This search covers 11 crystals of space group I-42m. The goal is a static permittivity of 10.3, within 0.1. Each candidate is calculated in turn with r2SCAN+D4 in the unnamed code.

For reference, the table gives the band gap of all candidates. The numbers are from earlier calculations.

```
candidate   band gap (eV)
Zn2GaAgS4           2.086
Be2GaCuS4           2.486
LiMg2InS4           3.318
Zn2AlAgS4           2.471
Be2InCuS4           2.107
Zn2AlCuTe4          1.708
Al4CN2O             2.475
Ga4CN2O             2.039
Mg2GaAgS4           2.669
KMg2InS4            2.967
Mg2InAgS4           2.252
```

Among crystals of space group I-42m, a larger band gap usually goes with a lower static permittivity. The search uses this to pick the next candidate.

1. The search starts with LiMg2InS4. The result is 6.8.
2. The last result is too low. A smaller band gap should help, so Be2InCuS4 (2.107 eV) is calculated. It gives 8.9.
3. This is too low. So a crystal with a smaller band gap is next: Zn2AlCuTe4, with 1.708 eV. It gives 10.3.

This matches the target of 10.3 within the tolerance. The search ends with this crystal.